For SrCaO2 (P-6m2), find the strain along [1-100] under uniaxial stress that gives a minimum direct gap of 3.29 eV, within 0.01 eV. Method PBEsol, program GPAW 26.7.0. The settings are limited to -1, 0, +1 and +2 %.

The first setting, -1 %, gives 3.34 eV. With the first run at an end of the range and its value too high, only one direction is left. Running 0 % gives 3.29 eV. That meets the target of 3.29 eV within tolerance after two runs. Search complete.